### Finding the biaxial strain in the (001) plane that gives Ta2NbCo12W (I4/mmm) the wanted mean nearest-neighbour distance

Goal: find the biaxial strain in the (001) plane at which the mean nearest-neighbour distance of Ta2NbCo12W (I4/mmm) is 2.5128 Å, give or take 0.0002 Å. The calculations are done with PBEsol in VASP. Runs can only be done at the following settings: -0.8, 0, +0.8 and +1.6 %.

At 0 %, the first calculation gives 2.5112 Å. We know that stretching a crystal usually moves its atoms apart. With the current value too low, that points toward +1.6 %, which comes out at 2.5133 Å. The target sits between 0 % and +1.6 %, so we go to +0.8 % and get 2.5128 Å. With that, the result is inside the tolerance and no further runs are needed.